This section asks what biaxial strain in the (0001) plane brings the mean nearest-neighbour distance of MgMoN2 (P6_3/mmc) to 2.116 Å. A tolerance of 0.002 Å applies, and the calculations use PET-MAD-S 1.6 in UPET. Calculations are available only at -2, -1, 0, +1 and +2 %.

The first setting tried is 0 %. It gives 2.125 Å. So far the value is too high. The relevant fact is that stretching a crystal usually moves its atoms apart. Accordingly, −1 % is tried next. Its result is 2.115 Å. This result is within the tolerance. No further run is needed. Interpolation between the calculated points gives about −0.90 % for a value of exactly 2.116 Å.